Using VASP with r2SCAN+D3(BJ), I searched for the share of As replaced by P at which the lattice parameter c of As (R-3m) comes to 9.76 Å, within 0.06 Å. The runs are limited to the following settings: 0, 25, 50, 75 and 100 %.

The first calculation, at 0 %, gives 10.56 Å. The value from the first run is too high, and that run used the end setting of the range. So the only settings worth trying are on the opposite side. With 50 % the result is 9.90 Å. That moved toward the target but fell short. The next run, at 75 %, gives 9.76 Å. This one is inside the tolerance, and the search ends with three runs.